**Which of the films with (110) faces reaches a wanted surface energy**

Using HSE06 in the unnamed code, I calculate the surface energy of 10 films with (110) faces one at a time until one gives 0.34 J/m² within 0.04 J/m².

The mean nearest-neighbour distance of each candidate is known from earlier calculations and is listed below.

| candidate | crystal structure | film | mean nearest-neighbour distance (Å) |
|---|---|---|---|
| GaAlAs2(110) | I-42d | 10.0 Å | 2.44 |
| HfO2(110) | P2_1/c | 3.6 Å | 1.98 |
| ZnBeTe2(110) | I-42d | 10.3 Å | 2.46 |
| ScTaO4(110) | P2/c | 3.7 Å | 1.94 |
| MgVO3(110) | Cmcm | 18.6 Å | 1.79 |
| Ti3Pb2O8(110) | C2/m | 10.6 Å | 1.93 |
| HgZnTe2(110) | I-42d | 11.1 Å | 2.67 |
| Cs4TlCl5(110) | I4 | 22.7 Å | 3.31 |
| Mn2As2O7(110) | C2/m | 5.2 Å | 1.75 |
| Ba2Sn3O8(110) | C2/m | 5.7 Å | 2.10 |

My choice was guided by earlier results for films with (110) faces. In these, a larger mean nearest-neighbour distance mostly comes with a lower surface energy.

Starting with HfO2(110), I obtain a surface energy of 1.19 J/m².

Since the value is above the target, I choose HgZnTe2(110), whose mean nearest-neighbour distance is larger at 2.67 Å. Its result is 0.20 J/m².

The last two results, joined by a straight line, suggest a mean nearest-neighbour distance of about 2.57 Å. I take ZnBeTe2(110) (2.46 Å) as the nearest candidate left and get 0.35 J/m².

It matches the target of 0.34 J/m², so the search ends with this crystal.